The question is simple: for which number of layers does the ionisation energy of CdCl2 (P-4m2) come to 9.223 eV, within a margin of 0.008 eV? Calculations with PBE0@PBE in GPAW 26.7.0 supply the answer. Before any of these values were calculated, the structures were relaxed using r2SCAN+D3(BJ). The choice is limited, as the calculations can be carried out only at 1, 2, 3 and 5 layers.

The first run, at 2 layers, gives 9.256 eV. Too high, then. Since one result says nothing about the direction of change, a further run follows at 1 layer, producing 9.348 eV. That was the wrong direction, so the next run is on the other side, at 3 layers, and gives 9.218 eV. This falls within the tolerance of the target, and the search ends after three runs.